Search among crystals that contain titanium for a crystal with a prescribed basal-plane Drude plasma energy

Among 11 crystals that contain titanium, we searched for one with a basal-plane Drude plasma energy of 4.21 eV, within 0.10 eV, calculating one candidate at a time with VASP at the PBEsol level.

From earlier calculations, the Fermi velocity is available for all candidates. These values are listed below.

```
candidate	mean Fermi velocity (×10⁵ m/s)
TiMoC2 (P-3m1)	3.069
TiAg (P-3m1)	2.435
TiVSi2 (R-3m)	2.796
Ti2CuRu (P4mm)	2.741
TiNbC (R3m)	3.326
HfTiN2 (R3m)	4.786
TiSi2 (I4/mmm)	4.340
TiTaW2 (P4mm)	4.351
TiAlPtW (P4mm)	3.491
HfTiCN (R3m)	6.681
Ti2AlW (P4/mmm)	3.877
```

The choice among the candidates is guided by earlier results for crystals that contain titanium, in which a higher Fermi velocity mostly came with a higher basal-plane Drude plasma energy.

A first calculation for TiAg gives 3.00 eV. Since the result falls short of the target, we moved to a higher Fermi velocity and calculated TiAlPtW (3.491 ×10⁵ m/s), obtaining 5.00 eV. A linear estimate from the last two results places the target near a Fermi velocity of 3.074 ×10⁵ m/s. The closest remaining candidate is TiMoC2, with 3.069 ×10⁵ m/s. It gives 4.19 eV. The search therefore ends with this crystal, which is the one that was sought.